Which of 9 crystals that contain magnesium has a mean nearest-neighbour distance of 2.457 Å, within 0.030 Å? We calculate the mean nearest-neighbour distance of one candidate at a time with WC in SIESTA.

We already know the mean atomic mass for all candidates. Here are the values.

```
candidate  structure  mean atomic mass (u)
MgNi2Sb      Heusler                 65.86
Mg2ZrHfO6     P4/mmm                 41.43
MgCuAg          Imma                 65.24
Mg2GeSnO6       C2/m                 33.59
Mg2ZrSnO6     P4/mmm                 35.45
Na2Mg2CS        P4mm                 23.11
MgSiO3          C2/m                 20.08
MgHgS2         P-4m2                 72.25
Mg5Cd3S8         P-4                 44.70
```

For crystals that contain magnesium, earlier results link the two properties: where the mean atomic mass is higher, the mean nearest-neighbour distance is mostly larger too. That pattern steers the search.

For MgHgS2, the first candidate, the calculation returns 2.491 Å.

Too high. We turn to MgNi2Sb, whose mean atomic mass is lower at 65.86 u, and obtain 2.656 Å.

Against expectation, MgNi2Sb takes the result further from the target. The mean atomic mass clearly does not settle everything, and the search goes on. Since the value lies above the target, we choose Mg5Cd3S8 for its lower mean atomic mass, 44.70 u. Its result is 2.475 Å.

That matches the target of 2.457 Å, and the search ends after three runs.